Which of 12 crystals of space group I-42d that contain arsenic has a band gap of 1.8 eV, within 0.1 eV? The band gap is calculated for one candidate at a time, with r2SCAN in the unnamed code. Values of the formation energy from earlier calculations are available for all candidates and are listed below.

| candidate | formation energy (eV/atom) |
|---|---|
| ZnSnAs2 | -0.265 |
| In2AsP | -0.383 |
| In2SbAs | -0.307 |
| MgSiAs2 | -0.427 |
| In2BiAs | -0.216 |
| ZnGeAs2 | -0.232 |
| CaSiAs2 | -0.703 |
| GaAlAs2 | -0.543 |
| CdSiAs2 | -0.209 |
| SiSnAs2 | 0.101 |
| CdPbAs2 | -0.072 |
| CdSnAs2 | -0.206 |

Earlier results for crystals of space group I-42d that contain arsenic show that those with a higher formation energy mostly have a smaller band gap. This guides the choice of the next candidate.

The calculation for SiSnAs2, the first candidate, yields 0.0 eV.

The result falls short of the target. The next candidate therefore has a lower formation energy: MgSiAs2 (-0.427 eV/atom), which gives 1.5 eV.

According to a straight line through the last two points, the target lies at a formation energy of about -0.533 eV/atom. The remaining candidate closest to this is GaAlAs2 (-0.543 eV/atom), giving 1.8 eV.

The result falls within the tolerance, and the search among the crystals stops here after three runs.